Finding the right biaxial strain in the (001) plane for a chosen volume per atom in ZrHfNi2Si4 (Pm)

The goal is a volume per atom of 14.26 Å³ for ZrHfNi2Si4 (Pm), give or take 0.01 Å³. The question is what biaxial strain in the (001) plane gets there. We use PET-OMat-S calculations in UPET to find out. Runs were possible at a fixed set of settings only. These were -0.75, 0, +0.75 and +1.5 %.

The search begins at 0 %, with a result of 14.34 Å³.

The current value is too high. Here the physics helps, since stretching a crystal usually gives it more volume. The next setting is therefore -0.75 %. It gives 14.26 Å³.

The target is reached, and the search ends after two runs.